**Locating a crystal with a set density among crystals of space group R3m**

Calculations with r2SCAN in GPAW 26.7.0 are made for one candidate at a time to find which of 14 crystals of space group R3m has a density of 7.642 g/cm³ to within 0.200 g/cm³.

Values of mean atomic mass, available for all candidates, are given in the following table.

| candidate | mean atomic mass (u) |
|---|---|
| GaCuS2 | 49.3 |
| AuSbTeSe | 131.3 |
| NaBrO3 | 30.2 |
| ZnFe4NiO8 | 34.0 |
| Zn2SeS | 60.4 |
| In2AuSn2Sb | 131.0 |
| LiAlO2 | 16.5 |
| TiVCN | 31.2 |
| SiPb3 | 162.4 |
| Cd2SeS | 84.0 |
| ZnCd3Te3S | 102.2 |
| GaInSb2 | 107.0 |
| ZrNbSiC | 56.1 |
| Hg2SeS | 128.1 |

In earlier results for crystals of space group R3m, mean atomic masses and densities mostly moved in the same direction: a higher mean atomic mass, a higher density. This trend guides the selection here. GaInSb2 is calculated first and gives 5.588 g/cm³. The result is too low. SiPb3, with a higher mean atomic mass (162.4 u), follows and gives 7.596 g/cm³. This crystal meets the target, and no further candidates need to be checked.